Using LDA in SIESTA, candidates among 8 crystals that contain gallium are calculated one by one until one has a maximum atomic spin moment within 0.1 μB of 4.2 μB.

Known densities of states near the Fermi level of the candidates, from earlier calculations, are listed below.

| candidate | structure | DOS within 0.2 eV of the Fermi level (states/eV per atom) |
|---|---|---|
| MnGa | P4/mmm | 0.5 |
| ScCrGa2 | P4/mmm | 0.8 |
| MnGaSe2Br | P2/m | 0.3 |
| Mn3GaC | Pm-3m | 0.8 |
| Mn6GaSnC2 | P4/mmm | 0.8 |
| Mn2GaNiN | P4/mmm | 0.6 |
| MnGaSe2I | P2/m | 0.4 |
| MnGaSe2Cl | P2/m | 0.3 |

Earlier results for crystals that contain gallium show that those with a higher density of states near the Fermi level mostly have a smaller maximum atomic spin moment. This guides the choice of the next candidate.

Starting with Mn6GaSnC2, the result is 1.1 μB.

Below the target: a lower density of states near the Fermi level is needed, and MnGaSe2Br, at 0.3 states/eV per atom, gives 4.2 μB.

Since this result meets the target within the tolerance, this crystal is the answer.